# Crystals of space group I-42m with a chosen transverse speed of sound

Which of these 9 crystals of space group I-42m has a transverse speed of sound of 1.449 km/s, within 0.100 km/s? The transverse speed of sound is calculated with PET-OMat-S in UPET 0.3.1, one candidate at a time.

Below is the mean atomic mass of each candidate, known beforehand.

```
candidate   mean atomic mass (u)
Li3VO4                      17.0
Mn2GaAgSe4                  75.4
BeAl2SiAs4                  48.8
Al2GaInSb4                  90.7
BeAl2SiN4                   18.4
CaBe3O4                     16.4
HfCoCu2Se4                  85.0
BeAl2SiP4                   26.9
GaCu2AgSe4                  77.6
```

As a guide, earlier results show that crystals of space group I-42m with a higher mean atomic mass mostly have a lower transverse speed of sound. The first crystal calculated is Mn2GaAgSe4. Its transverse speed of sound is 1.789 km/s. To bring the value down, a crystal with a higher mean atomic mass is needed. HfCoCu2Se4, with a mean atomic mass of 85.0 u, gives 1.482 km/s. This crystal is within the tolerance, and the search is complete.